The question is which of 8 crystals of space group R-3 has a formation energy of -0.886 eV/atom, within 0.080 eV/atom. I calculate the formation energy with AM05 in SIESTA, one candidate at a time.

The table below lists the mean nearest-neighbour distance of each candidate from earlier calculations.

| candidate | mean nearest-neighbour distance (Å) |
|---|---|
| La2AlBiO6 | 2.069 |
| Li2NbBiSe6 | 2.614 |
| ScInO3 | 2.074 |
| LiBiCl6 | 2.562 |
| CdSnO3 | 2.109 |
| Li2NbBiO6 | 1.994 |
| Li2NbBiS6 | 2.469 |
| K2LiOs2O6 | 2.142 |

Among crystals of space group R-3, a larger mean nearest-neighbour distance mostly goes with a higher formation energy, according to earlier results. That guides which candidate I try.

I start with Li2NbBiO6, which gives -1.815 eV/atom.

Since the result lies below the target, I pick K2LiOs2O6, whose mean nearest-neighbour distance is larger at 2.142 Å. It gives -1.327 eV/atom.

Too low, so I move to a larger mean nearest-neighbour distance. LiBiCl6 has 2.562 Å and comes out at -0.931 eV/atom.

It falls within the tolerance, so this crystal is the one, found after three runs.